Aim: to find which of 10 films that contain gallium has an ionisation energy of 5.917 eV, within 0.070 eV. The ionisation energy is calculated with optB86b-vdW in VASP 6.6.1, one candidate at a time. Geometries were taken from a prior relaxation with PBEsol.

The band gap of each candidate is known from earlier calculations and is listed below.

| candidate | crystal structure | film | band gap (eV) |
|---|---|---|---|
| Ga2O3(100) | C2/m | 11.9 Å | 2.283 |
| GaN(10-10) | wurtzite | 11.0 Å | 1.580 |
| GaInAsN(11-20) | P3m1 | 5.6 Å | 0.432 |
| GaAgBrN(11-20) | R3m | 10.0 Å | 0.705 |
| Ga2AsN(11-20) | P3m1 | 7.1 Å | 0.588 |
| LiGaTe2(11-20) | R3m | 8.7 Å | 1.031 |
| VGaC2(11-20) | R3m | 9.8 Å | 0.560 |
| Ga3InN4(010) | Cm | 4.9 Å | 0.845 |
| GaInSb2(11-20) | R3m | 8.9 Å | 0.589 |
| Ga2Se3(010) | Cc | 17.5 Å | 1.243 |

Among films that contain gallium, earlier calculations indicate that a larger band gap usually goes with a higher ionisation energy, and the search is guided accordingly.

Candidate 1: VGaC2(11-20). Result: 4.654 eV. This is too low, so a crystal with a larger band gap is taken next: GaN(10-10), with 1.580 eV. It gives 5.871 eV. The result matches the target of 5.917 eV, so this crystal is the one looked for, found after two runs.